This search covers 12 crystals that contain nickel, and the aim is a shear modulus of 53.23 GPa within 1.00 GPa. Candidates are calculated one by one with EAM in LAMMPS 22 Jul 2025. The table below lists the volume per atom for each candidate, taken from earlier calculations.

| candidate | volume per atom (Å³) |
|---|---|
| FeNi7 (C2/m) | 10.98 |
| FeCoNi2 (Pmmm) | 11.11 |
| NiAg (P4/mmm) | 14.54 |
| FeCoNiPt (Pm) | 11.76 |
| Co2NiCu (P4/mmm) | 11.23 |
| Fe2NiPdPt2 (Cm) | 12.84 |
| Co2NiCu4Pt (P4mm) | 11.81 |
| Ni2Pd (CdI2 type) | 12.48 |
| Fe8CoNi3 (P-3m1) | 11.43 |
| FeCo2Ni4Au (Pmm2) | 11.77 |
| Ni12PdPt2 (C2/m) | 11.70 |
| FeNi6 (C2/m) | 10.99 |

The choice draws on earlier results for crystals that contain nickel: those with a larger volume per atom mostly show a lower shear modulus. First in line is FeCo2Ni4Au, whose shear modulus is 56.15 GPa. With the result too high, Co2NiCu4Pt is chosen for its larger volume per atom of 11.81 Å³. It yields 54.84 GPa. Too high. Next comes Ni2Pd, whose volume per atom is larger, at 12.48 Å³, and its result is 53.41 GPa. Thus the crystal being looked for is found after three runs.